Screening crystals of space group Cmc2_1 for a target band gap

This search covers 12 crystals of space group Cmc2_1. The target is a band gap of 1.0 eV, within 0.1 eV. LDA calculations in SIESTA are run for one candidate at a time. All calculations start from structures that PBE had already relaxed.

The known mean atomic mass of each candidate is given in the following table.

| candidate | mean atomic mass (u) |
|---|---|
| AlGa2N3 | 34.74 |
| ZnGeO2 | 42.50 |
| NiRu3 | 90.48 |
| GaIn2Sb3 | 110.77 |
| Ga2InN3 | 49.38 |
| Ge2N2O | 37.85 |
| GaIn2N3 | 56.90 |
| CuGeO2 | 42.04 |
| AlIn2N3 | 49.77 |
| GaIn2As3 | 87.35 |
| SrMgF4 | 31.32 |
| Al3PN2 | 23.32 |

For crystals of space group Cmc2_1, earlier results link the mean atomic mass and the band gap. Where the mean atomic mass is higher, the band gap is mostly smaller. This guides the selection.

1. The calculation for AlGa2N3 comes first. It yields 2.6 eV.
2. This is too high. A crystal with a higher mean atomic mass is next: GaIn2N3, with 56.90 u. It gives 0.3 eV.
3. From a linear estimate through the last two points, the target lies at a mean atomic mass of about 50.16 u. AlIn2N3, at 49.77 u, comes closest and returns 1.0 eV.

This crystal fulfils the target of 1.0 eV. The search is complete.